Wanted is the biaxial strain in the (0001) plane at which the maximum zone-centre phonon frequency without LO shift of GaInSe2 (R3m) comes to 263 cm⁻¹, give or take 1 cm⁻¹. The answer comes from calculations with LDA in CP2K 2026.2. Runs are possible only at -1, 0, +1 and +2 %.

The search starts at +1 %. The result is 267 cm⁻¹.
The value is too high. A single run gives no direction, so the next try is at -1 %. The result is 276 cm⁻¹.
The linear estimate from the last two runs is about +1.9 %. The next run uses the nearest available setting, +2 %, and gives 263 cm⁻¹.
This is within the tolerance of the target. The search ends with three runs in total.